Which of 11 crystals of space group R-3m had a mean nearest-neighbour distance of 2.6394 Å, within 0.0400 Å? To find out, we calculated the mean nearest-neighbour distance of one candidate at a time, using SevenNet-0+D3(BJ) in SevenNet. Before starting, we collected the known mean atomic mass of each candidate in a table.

```
candidate,mean atomic mass (u)
K2BrCl,48
Bi2Te2S,141
BaTl2O2,116
Rb2Sn2O3,65
YCuO2,46
ZrGeO4,38
Y4HfSi3O14,38
Si5GeN8,23
Cs2CdSe2O6,57
RbLuSe2,105
CdCl2,61
```

Our choice was guided by earlier results for crystals of space group R-3m. In those, a higher mean atomic mass had mostly come with a larger mean nearest-neighbour distance.

1. As the first candidate we took Bi2Te2S. The result was 3.0106 Å.
2. Too high. We moved to a crystal with a lower mean atomic mass and chose BaTl2O2, at 116 u. Its result was 2.6533 Å.

The value lay within the tolerance, so this crystal was the one, and the search was complete after two runs.